**Finding the pressure that gives Mg2Sn (antifluorite) the wanted lattice parameter a**

Which pressure gives Mg2Sn (antifluorite) a lattice parameter a of 6.6114 Å, within 0.0200 Å? Calculations with revTPSS in VASP settle this. We pick the answer from 0, 2, 4, 6 and 8 GPa, because those are the only settings we can run.

The first run, at 0 GPa, gives 6.7754 Å.

The current value is too high. Physics tells us that pressure usually shortens the lattice parameters. On that basis we pick 4 GPa next and get 6.6017 Å.

With this result inside the tolerance, the search is complete.